# Identifying a crystal with a prescribed minimum direct gap among crystals of three elements

Among 9 crystals of three elements, one with a minimum direct gap of 5.2 eV within 0.1 eV is sought. Candidates are calculated one after the other with LDA+U using SIESTA 5.4.2. Prior to these calculations, the crystal structures were relaxed with PBE. For all candidates, the mean atomic mass is known in advance and is given below.

```
candidate	mean atomic mass (u)
MgZn7O8 (P3m1)	38.1
Si2N2O (Cmc2_1)	20.0
Ti2N2O (Cmc2_1)	27.9
ZrTi3O8 (P1)	30.2
HfTiO4 (I-4m2)	48.4
Hf3TiO8 (C222)	59.3
TiZnO3 (Pna2_1)	32.2
Si2GeO6 (C2)	25.0
PbTiO3 (P4/mbm)	60.6
```

Among crystals of three elements, a higher mean atomic mass has generally been found to accompany a smaller minimum direct gap in earlier results. The selection of candidates is guided accordingly.

For Si2GeO6, the first crystal considered, the minimum direct gap comes out as 4.3 eV. This value is too low, so a crystal with a lower mean atomic mass is considered next: Si2N2O, whose mean atomic mass is 20.0 u. It gives 5.2 eV. The result matches the target of 5.2 eV within the tolerance, so this crystal is identified as the one sought.